# Finding a chosen electron affinity in one of the films with (110) faces

Which of 9 films with (110) faces has an electron affinity of 1.3 eV, within 0.1 eV? The electron affinity is calculated for one candidate at a time, with HSE06@PBE in GPAW 26.7.0. Structures come from an earlier relaxation with r2SCAN. Earlier calculations give the band gap for every candidate. These values are listed here.

| candidate | crystal structure | film | band gap (eV) |
|---|---|---|---|
| MgPb2Te2Se(110) | I4mm | 12.6 Å | 0.99 |
| SiGeO4(110) | I4_1md | 8.6 Å | 4.96 |
| SiO2(110) | C222_1 | 8.8 Å | 4.66 |
| GaAgSe2(110) | I-42d | 8.4 Å | 2.37 |
| LaSO(110) | Cmce | 8.0 Å | 3.02 |
| SnO2(110) | rutile | 13.5 Å | 2.43 |
| NaNO2(110) | Imm2 | 12.1 Å | 4.41 |
| SrF2(110) | fluorite | 8.2 Å | 7.50 |
| LiCl(110) | rock salt | 10.7 Å | 6.38 |

For films with (110) faces, earlier results link band gap and electron affinity. A larger band gap mostly means a smaller electron affinity. The next candidate is chosen on that basis. The first candidate is SiGeO4(110). Its electron affinity comes out as 4.9 eV. Too high. So the next pick has a larger band gap. SrF2(110), with 7.50 eV, gives 0.8 eV. The value is too low, so the search moves to a smaller band gap. LiCl(110) has 6.38 eV, and its result is 1.3 eV. The target was 1.3 eV. This crystal meets it. No further candidates are needed.